This memo records a search among 12 crystals of four elements for an effective hole mass of 0.88 mₑ within 0.06 mₑ, calculating one candidate at a time with PBE in SIESTA. Band gap for each candidate, from earlier calculations:

```
candidate           band gap (eV)
Y2AlGaO6 (R-3)              4.544
KTaBi2O6 (P4mm)             1.633
Na2TaNbS6 (R3)              0.915
Li2ZrWO6 (R3)               3.081
Mg2Mn4SeS5 (P3m1)           0.576
Mg6Zn3CdO10 (Pm)            2.336
HfZn2SnO6 (Cm)              1.547
LuScTa2O8 (I-4)             3.790
HfMoH2O6 (R-3)              1.446
K2CdHgCl6 (P4/mmm)          0.428
Si4GePbN8 (R3m)             0.807
Mg2GaCuS4 (I-42m)           1.578
```

Guide for crystals of four elements: a larger band gap mostly means a larger effective hole mass, according to earlier results.

The search starts with Y2AlGaO6, which gives 1.04 mₑ. Since the value exceeds the target, LuScTa2O8 is chosen next for its smaller band gap of 3.790 eV. Result: 1.88 mₑ. Against the rule of thumb, LuScTa2O8 moved the result away from the target. The band gap does not determine the outcome alone. The search goes on. To bring the value down, a crystal with a smaller band gap is taken: KTaBi2O6, at 1.633 eV. Its result is 1.21 mₑ. A straight line through the last two results places the target at a band gap of about 0.571 eV. Of the remaining candidates, Mg2Mn4SeS5 is nearest, at 0.576 eV, and gives 0.64 mₑ. Joining the last two results by a straight line gives a band gap of roughly 1.021 eV for the target. The closest candidate left is Na2TaNbS6, with 0.915 eV. It gives 0.92 mₑ. This crystal satisfies the requirement, so no further candidates are checked. Total: five runs.